Using PBEsol in VASP, we calculate the formation energy of 11 crystals that contain zinc one by one until a value of −1.4527 eV/atom, within 0.0900 eV/atom, is found. Earlier calculations give the mean nearest-neighbour distance for every candidate, as listed in the following table.

\begin{tabular}{lrr}
\hline
candidate & structure & mean nearest-neighbour distance (Å) \\
\hline
ZnAgAsO4 & I-4 & 1.8401 \\
ZnHg2SeS2 & Imm2 & 2.4173 \\
Mg4ZnO5 & Immm & 2.1026 \\
Zn2AuPtGe2 & R3m & 2.5572 \\
Zn7CdO8 & P3m1 & 1.9819 \\
ZnSn2Te3 & P-3m1 & 3.0032 \\
Zn4Pb4SeS7 & Cm & 2.4292 \\
MgZn3Hg2Se6 & P1 & 2.4863 \\
Zn3CdSe4 & Cm & 2.4662 \\
CaZn5 & P6/mmm & 2.6572 \\
Mg3ZnSi2Ge2O12 & P1 & 1.7533 \\
\hline
\end{tabular}

Earlier results for crystals that contain zinc link a larger mean nearest-neighbour distance to a higher formation energy in most cases, and the candidates are chosen accordingly.

As the first candidate, Zn2AuPtGe2 has a formation energy of −0.2353 eV/atom. This is above the target, so a crystal with a smaller mean nearest-neighbour distance is next: Zn7CdO8, with 1.9819 Å. It gives −1.4119 eV/atom. This matches the target of −1.4527 eV/atom, so the search ends with this crystal.